# Finding the pressure that gives NaMo6Se8 (R-3) a chosen lattice parameter c

We want to find the pressure at which NaMo6Se8 (R-3) has a lattice parameter c of 11.5291 Å, with a tolerance of 0.0100 Å. To do this, we run GFN1-xTB calculations in tblite at several settings. Keep in mind that the search is limited to the settings 0, 2, 4 and 8 GPa, because runs can only be carried out at these.

The first run, at 0 GPa, gives 11.5715 Å.

The result so far is too high. Since pressure usually shortens the lattice parameters, the next setting should lie on the side that corrects this, so we ran 2 GPa, which gave 11.5027 Å.

We were not able to reach the target within the tolerance. It lies between the results for 0 GPa and 2 GPa, two neighbouring settings, and no setting exists between them. The best we can report is 2 GPa, with 11.5027 Å. A linear estimate places the target of 11.5291 Å at about 1.2 GPa.